The search covers 12 crystals that contain oxygen and seeks a density of 7.97 g/cm³, within 0.20 g/cm³. The density of each candidate is calculated separately with PET-OMat-S in UPET. The following table gives the known mean atomic mass of every candidate.

| candidate | mean atomic mass (u) |
|---|---|
| NaLiTa2O4 (P-3m1) | 57 |
| LiGaO2 (P4/mmm) | 27 |
| Li7BiO6 (R3) | 25 |
| ReSnO5 (Amm2) | 55 |
| MgO (zinc blende) | 20 |
| TiV2WO8 (P2/m) | 38 |
| Zn2GaInO5 (P6_3/mmc) | 44 |
| ZnNi2O4 (I4_1/a) | 35 |
| TaInO4 (P2/c) | 60 |
| LiNb2AgO6 (R32) | 40 |
| La2O3 (P-3m1) | 65 |
| LaCrO3 (cubic perovskite) | 48 |

Among crystals that contain oxygen, a higher mean atomic mass mostly goes with a higher density, according to earlier results. The search makes use of this. The first candidate is Li7BiO6, with a density of 4.12 g/cm³. This result is too low, so the next candidate has a higher mean atomic mass: TaInO4, with 60 u. It gives 7.95 g/cm³. This crystal fulfils the condition, which concludes the search.